**A target c-axis Drude plasma energy among crystals that contain aluminium**

The aim is to find, among 11 crystals that contain aluminium, one with a c-axis Drude plasma energy of 7.30 eV, within 0.10 eV. Candidates are calculated one after another with PBEsol in VASP 6.6.1. The Fermi velocity of each candidate is known from earlier calculations:

```
candidate,mean Fermi velocity (×10⁵ m/s)
TiAlCoNi (P4mm),2.67
ZrAl (P4/mmm),4.90
AlNiPt (I4mm),5.21
AlCu2Ag (R3m),8.37
AlCuIr2 (P3m1),2.84
AlCoCu2 (R3m),3.16
TiAlAg (I4mm),3.77
Ti2AlPt (I4/mmm),3.35
Al2CuAg (P4/mmm),8.87
AlNi (P4/mmm),7.45
AlNiAg (I4mm),7.31
```

Previous results for crystals that contain aluminium suggest a link: a higher Fermi velocity mostly comes with a higher c-axis Drude plasma energy. The choice of candidates follows this. For a start, AlNiAg is taken. Its c-axis Drude plasma energy is 5.94 eV. The result is below the target. A crystal with a higher Fermi velocity is next, Al2CuAg at 8.87 ×10⁵ m/s, and it gives 8.66 eV. A straight line through the last two results reaches the target at a Fermi velocity near 8.09 ×10⁵ m/s. Next is AlCu2Ag, closest at 8.37 ×10⁵ m/s, which gives 7.31 eV. This crystal is the one that was looked for, and the search ends after three runs.